This search finds the biaxial strain in the (001) plane for which the minimum direct gap of Na2Li3F5 (I4/mmm) equals 6.92 eV within 0.04 eV. Calculations: PBE, CP2K. The available settings are -3, -1.5, 0, +1.5 and +3 %. No other settings can be run.

First run: +3 %, giving 6.39 eV. The first run used an end setting and gave a value that was too low. Only settings on one side remain. The next is 0 %, which gives 6.75 eV. A straight line through the last two points gives about -1.4 %. The nearest available setting is -1.5 %. It yields 6.93 eV. The result meets the tolerance. We stop here.

The table below lists all runs in the order they were made.

```
strain (%)  minimum direct gap (eV)
3                              6.39
0                              6.75
-1.5                           6.93
```